The target is a minimum direct gap of 1.996 eV, within 0.100 eV. The candidates are 10 crystals that contain magnesium. One candidate at a time is calculated with optB88-vdW in CP2K 2026.2. The following table shows the mean nearest-neighbour distance for each candidate. The values come from earlier calculations.

```
candidate	structure	mean nearest-neighbour distance (Å)
MgZn3Te4	P3m1	2.71
SrMg2Sb2	P-3m1	3.00
Sr3MgO4	Pm-3m	2.51
Mg4As2Se	P-6m2	2.57
MgO2	Pa-3	1.72
MgZnSe2	P-4m2	2.53
NaLiMg2F6	Amm2	2.04
MgPbS2	R3m	2.56
MgCdS2	I-42d	2.50
MgBrF	P6_3/mmc	2.17
```

Among crystals that contain magnesium, a larger mean nearest-neighbour distance mostly goes with a smaller minimum direct gap. This rule comes from earlier results. It is used to pick the next candidate.

For NaLiMg2F6, the first candidate, the minimum direct gap is 6.834 eV.

The target is lower. Hence SrMg2Sb2 is tried, whose mean nearest-neighbour distance is larger at 3.00 Å. Its value is 1.369 eV.

A result that is too low calls for a smaller mean nearest-neighbour distance. The candidate Mg4As2Se has 2.57 Å. It yields 0.389 eV.

The calculation for Mg4As2Se did not bring the target closer. Clearly the mean nearest-neighbour distance does not decide alone. The search continues. A result that is too low calls for a smaller mean nearest-neighbour distance. The candidate MgBrF has 2.17 Å. It yields 3.535 eV.

If the last two results are joined by a straight line, the target corresponds to a mean nearest-neighbour distance of roughly 2.37 Å. Among those not yet calculated, MgCdS2 (2.50 Å) is nearest, and the result is 1.937 eV.

The crystal matches the target within the tolerance. No further candidates are needed.